Task: search 11 crystals of two elements for a bulk modulus of 32.7 GPa within 5.0 GPa, running PBEsol+D3 in SIESTA 5.4.2 for one candidate at a time.

From earlier calculations, the candidates have the following values of mean nearest-neighbour distance.

```
candidate,mean nearest-neighbour distance (Å)
InSe (P6_3/mmc),2.6578
InTe (P6_3/mmc),2.8019
GaP (zinc blende),2.3585
ZnO (wurtzite),1.9627
MgTe (wurtzite),2.7741
MgTe (NiAs type),2.9540
AlN (zinc blende),1.8918
InP (zinc blende),2.5468
Li2S (P6_3/mmc),2.2940
BP (zinc blende),1.9651
ZnTe (wurtzite),2.6046
```

Earlier results for crystals of two elements show that a larger mean nearest-neighbour distance mostly goes with a lower bulk modulus. This guides the choice.

The search begins with GaP, giving 82.4 GPa. This is too high, so a crystal with a larger mean nearest-neighbour distance comes next: InSe, with a mean nearest-neighbour distance of 2.6578 Å. It gives 32.5 GPa. This is the one looked for. It agrees with 32.7 GPa within the tolerance.